# Picking out a crystal with the right minimum optical phonon frequency from crystals that contain gallium

The task is to pick, from 11 crystals that contain gallium, a crystal whose minimum optical phonon frequency is 143.3 cm⁻¹, give or take 4.0 cm⁻¹. Each candidate is calculated in turn with PBE, using GPAW. The following table gives one value per candidate: its volume per atom, as found in earlier calculations.

```json
[
  {"candidate": "GaAgTe2", "structure": "I-42d", "volume per atom (Å³)": 31.5},
  {"candidate": "GaInBi2", "structure": "P4_2/nmc", "volume per atom (Å³)": 29.1},
  {"candidate": "Li2GaPt", "structure": "F-43m", "volume per atom (Å³)": 14.1},
  {"candidate": "Ga3AlAs4", "structure": "Amm2", "volume per atom (Å³)": 23.9},
  {"candidate": "AlGaInAs3", "structure": "Imm2", "volume per atom (Å³)": 25.5},
  {"candidate": "GaFe3", "structure": "Fm-3m", "volume per atom (Å³)": 12.1},
  {"candidate": "Al2GaSb2As", "structure": "P3m1", "volume per atom (Å³)": 28.1},
  {"candidate": "Ga2InSb3", "structure": "Imm2", "volume per atom (Å³)": 31.9},
  {"candidate": "AlGa3Bi2As2", "structure": "Cm", "volume per atom (Å³)": 28.3},
  {"candidate": "LiGaS2", "structure": "I-42d", "volume per atom (Å³)": 20.7},
  {"candidate": "GaInBiAs", "structure": "R3m", "volume per atom (Å³)": 31.3}
]
```

Among crystals that contain gallium, a larger volume per atom mostly goes together with a lower minimum optical phonon frequency, as earlier results show. This gives us a useful hint for choosing the next candidate.

1. To begin, we calculate LiGaS2 and obtain a minimum optical phonon frequency of 115.1 cm⁻¹.
2. Too low, so next comes Li2GaPt with a smaller volume per atom of 14.1 Å³, giving 143.5 cm⁻¹.

Because this result is within the tolerance, this crystal is the one we were looking for.